Using PET-OMat-S+D3(BJ) in UPET, the mean nearest-neighbour distance is calculated for one candidate after another, in order to find which of 14 crystals of four elements reaches 2.95 Å within 0.04 Å. The table below lists the mean atomic mass of each candidate, which is already known.

| candidate | structure | mean atomic mass (u) |
|---|---|---|
| MgCdB4H16 | Cmm2 | 9 |
| SrZrBr2O2 | P4mm | 62 |
| Rb2Au2I3Cl3 | P1 | 105 |
| BaSrHf2O6 | P4/mmm | 68 |
| Hf2TiSnS8 | Cm | 65 |
| Al6SbAs3P2 | Cm | 48 |
| Li2TaVO6 | R3 | 34 |
| TaNb3Ga4O16 | C2 | 41 |
| Al2InSb2As | Cm | 81 |
| Bi3Sb3Te5Se4 | Cm | 130 |
| ScSb3Te3Se3 | R3m | 103 |
| Rb2ScTlCl6 | Fm-3m | 63 |
| Al3Sb3As5P | P3m1 | 71 |
| Al3GaCd2Se8 | C2 | 72 |

The choice is guided by earlier results for crystals of four elements: where the mean atomic mass is higher, the mean nearest-neighbour distance is mostly larger as well. Starting with SrZrBr2O2, the calculated mean nearest-neighbour distance is 2.50 Å. To raise the result, the search moves to a higher mean atomic mass: ScSb3Te3Se3, with 103 u, gives 2.88 Å. The last two results suggest, by a linear estimate, a mean atomic mass of about 111 u. Rb2Au2I3Cl3 is closest among those left, at 105 u. It yields 2.63 Å. Against the rule of thumb, the result for Rb2Au2I3Cl3 lies further from the target. Evidently the mean atomic mass does not account for everything, and the search goes on. Since the value is too low, a candidate with a higher mean atomic mass is chosen, namely Bi3Sb3Te5Se4 (130 u). The calculation gives 2.94 Å. This lies within the tolerance, and the crystal is accordingly the one sought.